For InP (zinc blende), the thickness of a film with (110) faces is to be found at which the ionisation energy equals 5.53 eV within 0.01 eV. Runs are made with PBE in CP2K. Structural relaxation was carried out in advance with PBEsol. No settings other than 4.2, 10.4, 16.6 and 22.9 Å are available for runs.

The first run, at 22.9 Å, gives 5.27 eV. The first run was made at an extreme of the available settings, and the value obtained was too low. Only the settings on one side therefore remain, and 16.6 Å is taken next. It gives 5.28 eV. The result moved toward the target without reaching it. Continuing to 10.4 Å gives 5.29 eV. The change was in the right direction but too small. A run further on, at 4.2 Å, gives 5.53 eV. The result agrees with the target, 5.53 eV, to within the tolerance. The search is therefore stopped.

All runs are summarised in the following table, in chronological order.

\begin{tabular}{lr}
\hline
thickness (Å) & ionisation energy (eV) \\
\hline
22.9 & 5.27 \\
16.6 & 5.28 \\
10.4 & 5.29 \\
4.2 & 5.53 \\
\hline
\end{tabular}